Out of 12 crystals of three elements, which one has a band gap of 3.66 eV (within 0.10 eV)? To find out, we calculated the band gap for the candidates one after the other, using RPBE in ABINIT 10.8.3. For the crystal structures we relied on a previous relaxation done with PBEsol.

Here is the mean atomic mass of each candidate, which is known before the search starts.

```
candidate          structure  mean atomic mass (u)
SnSiO4                    P2                    35
SnPbO3      cubic perovskite                    75
Ti3Ta2Al11              P4mm                    50
HfTiO4                I4_1md                    48
Li2ScTa                 Pmm2                    60
Si3GeO8                 Pmmm                    24
Ga4AsP3                  R3m                    56
WSiC2                  P-4m2                    59
BaSr2O3                P-3m1                    60
Si3SnO8                   C2                    28
RbTcO4                I4_1/a                    41
HfSn3O8                 Pmmm                    55
```

To pick candidates, we used a trend from earlier results for crystals of three elements. There, a higher mean atomic mass mostly comes with a smaller band gap.

For Ti3Ta2Al11, our first candidate, we get a band gap of 0.00 eV. The value is below the target, so we picked Si3GeO8, which has a lower mean atomic mass (24 u). Its result is 3.98 eV. Drawing a straight line through the two latest results, we expect the target near a mean atomic mass of 26 u. The closest remaining candidate is Si3SnO8 at 28 u, which gives 3.70 eV. So this is the crystal we were looking for.